Problem: find the uniaxial strain along z for which the calculated volume per atom of WS2 (P6_3/mmc) lies within 0.03 Å³ of 16.93 Å³. Method: PBE+D3(BJ), in the unnamed plane-wave code. Only the following settings are available for runs: -3, -2.4, -1.8, -1.2, -0.6 and 0 %.

A first calculation at 0 % yields 17.43 Å³. Here stretching a crystal usually gives it more volume. With the value so far too high, that places the next run at −1.2 %, and the result there is 17.22 Å³. The linear estimate from the last two runs is about −2.86 %. The nearest setting we can use is −3 %, and it yields 16.91 Å³. We have reached the target of 16.93 Å³ within the tolerance, which ends the search.